Calculations with r2SCAN in VASP are used to find which of 9 crystals of three elements has a maximum zone-centre phonon frequency without LO shift of 280.20 cm⁻¹ to within 20.00 cm⁻¹, treating one candidate at a time. The mean nearest-neighbour distance of each candidate is known from earlier calculations and is listed below.

| candidate | structure | mean nearest-neighbour distance (Å) |
|---|---|---|
| CsAuSe | Cmcm | 2.84 |
| CaTeO4 | Cmcm | 1.90 |
| LuTlO2 | R-3m | 2.41 |
| SrClF | P4/nmm | 2.70 |
| InAlN2 | Pmc2_1 | 1.96 |
| NbAlO4 | I-4m2 | 1.92 |
| Ge3SeS2 | P-3m1 | 2.72 |
| CaClF | P4/nmm | 2.55 |
| Sr2HfO4 | I4/mmm | 2.16 |

Earlier results for crystals of three elements show that those with a larger mean nearest-neighbour distance mostly have a lower maximum zone-centre phonon frequency without LO shift. This guides the choice of candidates. For Sr2HfO4, the first candidate, the result is 623.13 cm⁻¹. This is above the target, so a crystal with a larger mean nearest-neighbour distance is taken next. The choice is Ge3SeS2, whose mean nearest-neighbour distance is 2.72 Å, and it gives 252.20 cm⁻¹. The straight line defined by the two most recent results reaches the target at a mean nearest-neighbour distance near 2.68 Å. Accordingly, SrClF is calculated next, its mean nearest-neighbour distance of 2.70 Å being the closest among those left. The result is 315.32 cm⁻¹. After three runs, the search ends without a crystal at the target of 280.20 cm⁻¹. The results obtained and the search rule place the expected mean nearest-neighbour distance between 2.70 Å and 2.72 Å, but no candidate that remains untested lies in that range. The nearest value was recorded for Ge3SeS2, at 252.20 cm⁻¹.